This section searches for the biaxial strain in the (010) plane that gives BaSrRu2O6 (Amm2) a volume per atom of 13.026 Å³, within 0.020 Å³, using SevenNet-l3i5 in SevenNet 0.13.0. In this workflow the setting can take the values -0.5, 0, +0.5 and +1 % and nothing in between.

At 0 %, the first calculation gives 13.116 Å³. The next run uses -0.5 %. It was chosen because the value so far is too high and because stretching a crystal usually gives it more volume. The result is 13.012 Å³. Since this is close enough to 13.026 Å³, within the tolerance, no further runs are needed. The search took two runs in total. An interpolation between the runs puts the exact value of 13.026 Å³ at about -0.433 %.